The question was at which thickness of a film with (110) faces the band gap of InP (zinc blende) comes to 2.44 eV, within 0.05 eV. We answered it with HSE06@PBE calculations in GPAW 26.7.0. The crystal structures had been relaxed beforehand with a different method, PBE. No setting other than 4.2, 8.4, 12.6 and 16.9 Å is accessible to the calculations.

The starting point was 16.9 Å, which gave 1.48 eV.

At the end of the range, the first run fell short of the target. This leaves only settings on one side as candidates. We therefore turn to 12.6 Å. It gives 1.60 eV.

A further step in the same direction, to 8.4 Å, gave 1.83 eV.

The last change moved toward the target but fell short. A run further on, at 4.2 Å, gave 2.46 eV.

This meets the tolerance. In total, the search required four runs.